The minimum direct gap of crystals of four elements and the search for a target value

The question is which of 14 crystals of four elements reaches a minimum direct gap of 1.542 eV, with a tolerance of 0.090 eV. r2SCAN calculations in VASP test one candidate at a time.

Earlier calculations supply the volume per atom for all candidates, which are listed here.

| candidate | structure | volume per atom (Å³) |
|---|---|---|
| MgCdGe2O4 | Pm | 14.21 |
| LaZnPO | R-3m | 18.45 |
| AlGaIn4Sb6 | Cm | 33.13 |
| MgZn2CdS4 | P3m1 | 21.72 |
| ScInCu2O4 | P2/m | 13.33 |
| ScTaPb2O6 | Amm2 | 13.88 |
| K3TaNb2O9 | Amm2 | 12.92 |
| Mg2SiSnO6 | Cm | 11.58 |
| Ca2TiPbO6 | Amm2 | 13.74 |
| ScCuSO | Pmm2 | 14.79 |
| Mg2ZnCd3Te6 | C222 | 33.54 |
| KLaTi2O6 | Fm-3m | 11.91 |
| ScGaIn2N4 | P3m1 | 14.31 |
| ZnCdSn4O10 | Amm2 | 13.66 |

Among crystals of four elements, a larger volume per atom mostly goes with a smaller minimum direct gap, according to earlier results. The choice of candidate follows this.

The first calculation, for ScCuSO, gives 0.614 eV. The result is too low. Next is Mg2SiSnO6, whose volume per atom is smaller at 11.58 Å³, and it gives 2.954 eV. The last two results, joined by a straight line, suggest a volume per atom of about 13.52 Å³. Among the remaining crystals, ZnCdSn4O10 at 13.66 Å³ is closest. It gives 1.496 eV. This crystal meets the target within the tolerance, which ends the search.